### Searching among crystals of space group Cm for a chosen Young's modulus

We go through 9 crystals of space group Cm one at a time, computing the Young's modulus with MACE-MPA-0 in MACE, until one lands within 5 GPa of 448 GPa. Below, the table gives each candidate with its volume per atom from earlier calculations.

| candidate | volume per atom (Å³) |
|---|---|
| TiAlIn2SbAs3 | 28.2 |
| Ni7PdSi8 | 12.4 |
| Al5CoIr | 14.2 |
| NbSn3Se2S6 | 24.5 |
| Zr4Hf2C3N3 | 12.4 |
| Al2Ga2InAs2P3 | 22.9 |
| ScAlGa6In4N12 | 13.2 |
| Hf2Si2SO7 | 12.6 |
| Lu3AlO6 | 13.5 |

Earlier results for crystals of space group Cm show that those with a larger volume per atom mostly have a lower Young's modulus. This guides the choice of candidates.

ScAlGa6In4N12 goes first, with a Young's modulus of 158 GPa. The result lies below the target. Next is Zr4Hf2C3N3, whose volume per atom is smaller (12.4 Å³), and it yields 448 GPa. This is the crystal we want, and the search ends.